The target is a mean nearest-neighbour distance of 2.712 Å for TiMo7 (P2/m), with a tolerance of 0.001 Å. The shear strain between [100] and [010] is varied between runs, each calculated with EAM in LAMMPS. At settings other than 0, +1.8, +3.6 and +5.4 %, no runs could be done.

Starting at 0 %, one obtains 2.716 Å. At the outermost setting the first result exceeds the target. The remaining candidates all lie on one side of it, so +1.8 % follows, with the result 2.712 Å. Since this value satisfies the tolerance, the search terminates after two runs.